Finding a crystal with a chosen band gap among sheets that contain zirconium

Which crystal should we pick? The candidates are 12 sheets that contain zirconium. The goal is a band gap of 1.06 eV, within 0.05 eV. We compute the band gap of each candidate separately, with PBE+D3(BJ) in GPAW. Before we start, here is the mean nearest-neighbour distance of each candidate, taken from earlier calculations.

```
candidate,form,mean nearest-neighbour distance (Å)
ZrHf4Se10,single layer,2.675
ZrHfP2Cl2,2 layers,2.563
ZrHfVSe6,single layer,2.678
ZrSnSe4,2 layers,2.690
ZrCl2,3 layers,2.590
Zr3TaSe8,2 layers,2.642
ZrHfN2Cl2,single layer,2.324
ZrHfTe2Se2,3 layers,2.736
ZrHf2Ti2S10,single layer,2.464
ZrTeSe,4 layers,2.747
Zr2HfSe6,2 layers,2.674
ZrTaS4,2 layers,2.486
```

Here a rule from sheets that contain zirconium helps. As the mean nearest-neighbour distance goes up, the band gap mostly goes down in these crystals. We choose accordingly. First up: ZrHfN2Cl2. We get a band gap of 2.13 eV. Too high, so the next pick has a larger mean nearest-neighbour distance. That is ZrTaS4, at 2.486 Å, and it comes out at 0.00 eV. Since the value is too low, a crystal with a smaller mean nearest-neighbour distance is chosen next. This is ZrHf2Ti2S10, with 2.464 Å, and it gives 0.60 eV. The search is over, and it found no match. Keep in mind what the rule told us. The wanted mean nearest-neighbour distance lies between 2.324 Å and 2.464 Å. Every untried candidate falls outside this range. For reference, ZrHf2Ti2S10 gave the closest result, 0.60 eV.